Goal: a volume per atom of 14.58 Å³ for Si4Ge2Sn3C5 (Cm), within 0.03 Å³, by adjusting the biaxial strain in the (001) plane. All runs use PBEsol in GPAW 26.7.0. Runs are possible at -2.4, -1.6, -0.8 and 0 %, and at no settings outside this list.

Starting at 0 %, I get 15.08 Å³. The value so far is too high. Since stretching a crystal usually gives it more volume, I moved to -1.6 %, which gave 14.74 Å³. A straight line through the last two runs reaches the target at about -2.35 %. The nearest available setting is -2.4 %, which gives 14.57 Å³. With that, the target is met and no further runs are needed.